Goal: the thickness of a film with (001) faces at which Si2C (Fd-3m) has a mean nearest-neighbour distance of 1.9823 Å, within 0.0010 Å. Calculations with PBEsol in GPAW 26.7.0. Choice of setting is restricted to 4, 6.1, 8.1 and 10.1 Å.

At 8.1 Å the result is 2.0061 Å.

The result is too high. To find the direction, a run at 4 Å follows: 1.9818 Å.

That meets the target of 1.9823 Å within tolerance after two runs. Search complete.